### A screen of crystals of space group Cm that contain carbon for a chosen density of states near the Fermi level

Using PBE in GPAW, the density of states near the Fermi level was computed candidate by candidate to find, among 12 crystals of space group Cm that contain carbon, one at 0.077 states/eV per atom within 0.010 states/eV per atom. The geometries were taken from an earlier relaxation with PBEsol. Each candidate is listed below together with its known mean atomic mass.

```
candidate   mean atomic mass (u)
NbW2CN2                     83.4
Si3SnPbC3                   55.8
SiSn2C3                     50.3
HfSi3SnC3                   52.2
HfSi3Ge2C2                  54.0
Hf2SiC3                     70.2
Zr2SiC3                     41.1
Si4GeC                      32.8
Si3GeSnC3                   39.0
TaNb3V2C3                   66.4
Si3Ge2SnC2                  46.5
ZrSi3Ge2C2                  43.1
```

Candidates were chosen according to earlier findings for crystals of space group Cm that contain carbon, in which a higher mean atomic mass mostly accompanied a higher density of states near the Fermi level.

The first candidate was Si3Ge2SnC2, with a calculated density of states near the Fermi level of 0.244 states/eV per atom. As the result was too high, Si4GeC followed, with a lower mean atomic mass of 32.8 u. It gave 0.073 states/eV per atom. This crystal was accordingly the one sought, and no further candidates were examined after two runs.